# A wanted minimum direct gap sought among crystals of space group Imm2

Among 13 crystals of space group Imm2, one with a minimum direct gap of 1.69 eV, within 0.08 eV, is sought. The minimum direct gap is calculated for one candidate after another with PBEsol in SIESTA.

The candidates are listed below together with their formation energy, taken from earlier calculations.

| candidate | formation energy (eV/atom) |
|---|---|
| Mg2Zn3O5 | -2.0022 |
| GaInCu2O4 | -1.2925 |
| Cd2HgTe2Se | -0.3131 |
| YScInN3 | -1.4433 |
| LuYAl2O6 | -3.4644 |
| AlGa4As5 | -0.3553 |
| Zn2CdSe2S | -0.6355 |
| Si4SnC5 | 0.0171 |
| ScAl2InO6 | -2.8620 |
| GaIn2AsP2 | -0.2483 |
| Mg3Zn4O7 | -2.0035 |
| Mg2Sn3O5 | -1.7211 |
| Zn2CdHg2Te5 | -0.2238 |

It is known from earlier results for crystals of space group Imm2 that the minimum direct gap is mostly smaller when the formation energy is higher. The search is directed accordingly. The search starts with AlGa4As5, giving 0.73 eV. This is too low, so a crystal with a lower formation energy is taken next: GaInCu2O4, with -1.2925 eV/atom. It gives 0.51 eV. With GaInCu2O4, the search moves away from the target despite the rule of thumb, indicating that the formation energy is not all that counts. Further candidates are considered. As the value is too low, ScAl2InO6 is calculated next, its formation energy being lower at -2.8620 eV/atom. The result is 2.29 eV. From a linear estimate through the last two results, the target corresponds to a formation energy of about -2.3330 eV/atom. The closest remaining candidate is Mg3Zn4O7, with -2.0035 eV/atom, which yields 1.71 eV. The crystal sought is thus found after four runs.